### Finding the pressure that gives Si2GeSn3N8 (Cm) a chosen density

Using PBEsol in the unnamed code, we will search for the pressure at which the density of Si2GeSn3N8 (Cm) comes to 6.582 g/cm³, allowing a deviation of 0.010 g/cm³. You cannot pick any value you like here. Runs are possible at 0, 2.5, 5 and 10 GPa, and at no other settings.

As a first run, we take 0 GPa. This gives 6.436 g/cm³. So far the value is too low. Since pressure raises the density, the next setting should lie on the side this points to, so we try 2.5 GPa. It gives 6.508 g/cm³. A straight line through the last two runs reaches the target at about 5.1 GPa. The nearest available setting is 5 GPa, which gives 6.579 g/cm³. This result is close enough to the target of 6.582 g/cm³, and the search stops here after three runs.